**Finding a crystal with a wanted formation energy among crystals that contain cadmium**

Goal of this workflow: among 9 crystals that contain cadmium, find one whose formation energy is within 0.040 eV/atom of -0.931 eV/atom. The candidates are calculated one at a time in VASP at the r2SCAN+rVV10 level.

Earlier calculations give the mean nearest-neighbour distance of all candidates, collected in the following table.

```
candidate         structure  mean nearest-neighbour distance (Å)
LiCdAs         half-Heusler                                 2.71
NaCdF3     cubic perovskite                                 2.36
CdGeSe2               P-6m2                                 2.60
MgCdS2                  R3m                                 2.46
CdAuSn             P6_3/mmc                                 2.88
Cd4Te3S                  Cm                                 2.69
CdGeO2               P4/nmm                                 2.17
CdHgBr4               P-4m2                                 2.64
Na2CdPb               F-43m                                 3.18
```

For crystals that contain cadmium, earlier calculations suggest that mean nearest-neighbour distance and formation energy tend to rise together. The choice of the next candidate follows this trend.

Our first calculation is for CdGeSe2, with a result of -0.164 eV/atom. We need to come down, so we try CdGeO2, whose mean nearest-neighbour distance of 2.17 Å is smaller. The calculation gives -0.944 eV/atom. Since the value is within the tolerance, this is the crystal the search was meant to find.